### Determination of the biaxial strain in the (0001) plane that gives LaAl3C3 (P6_3/mmc) a prescribed in-plane stress

This entry determines the biaxial strain in the (0001) plane at which LaAl3C3 (P6_3/mmc) attains an in-plane stress of 3.2 GPa, within a tolerance of 0.7 GPa. The calculations use SevenNet-0 and were run in SevenNet. The available settings are restricted to -2.4, -1.2, +1.2 and +2.4 %, and no intermediate values can be computed.

At -1.2 %, the starting point, the result is -3.5 GPa.

The next run uses +1.2 % and gives 3.2 GPa. This setting was chosen because the value so far was too low, and more stretching needs more tensile stress.

This value lies within the tolerance, so no further runs are needed.